## Which of the crystals of space group R32 reaches a target band gap

We search 11 crystals of space group R32 for one with a band gap of 2.566 eV within 0.200 eV, calculating the band gap with PBEsol in GPAW 26.7.0 for one candidate at a time. We use crystal structures that were previously relaxed with PBE. The following table gives the mean atomic mass of each candidate, available before the search.

| candidate | mean atomic mass (u) |
|---|---|
| SrZrAl2O6 | 32.9 |
| Ca2SiCO6 | 21.6 |
| In4Se3S3 | 79.2 |
| BaAl2B2O7 | 27.1 |
| LaYAl2O6 | 37.8 |
| Mg5Ge | 32.4 |
| Au5Bi | 199.0 |
| Al3GaO6 | 24.7 |
| VMo2N3 | 47.5 |
| HfCdO3 | 67.8 |
| CaRu2SnO6 | 45.7 |

We rely on earlier results for crystals of space group R32, in which a higher mean atomic mass mostly accompanies a smaller band gap, to select among the candidates.

We start with LaYAl2O6, whose band gap comes out at 4.491 eV.

To bring the value down, we select In4Se3S3, whose mean atomic mass of 79.2 u is higher, and obtain 0.000 eV.

A linear estimate from the last two points suggests a mean atomic mass near 55.5 u. The closest remaining candidate is VMo2N3, at 47.5 u, giving 0.000 eV.

Since the result is too low, the next candidate has a lower mean atomic mass. For CaRu2SnO6 (45.7 u), we obtain 0.000 eV.

Search terminated without result. From the results so far and the search rule, the sought crystal should have a mean atomic mass between 37.8 u and 45.7 u. None of the untried candidates falls in this interval. Closest value obtained: 4.491 eV, for LaYAl2O6.